Question: at which pressure does the minimum direct gap of AlP (zinc blende) reach 3.28 eV, within 0.02 eV? I answer it with PBEsol calculations in FLEUR MaX-R8.1. Runs are possible at 0, 1.5, 3 and 4.5 GPa only, so I have to work with those points.

First run at 0 GPa: 3.15 eV. The first run already sat at an end of the available settings and gave a value that is too low. Only one direction is left to try. I took 3 GPa, which gives 3.43 eV. From a straight line through the last two runs the target should lie at about 1.4 GPa. At 1.5 GPa, the closest I can use, I get 3.29 eV. The result matches the target of 3.28 eV closely enough, so I end the search.

All runs described above are listed below in the order I made them.

| pressure (GPa) | minimum direct gap (eV) |
|---|---|
| 0 | 3.15 |
| 3 | 3.43 |
| 1.5 | 3.29 |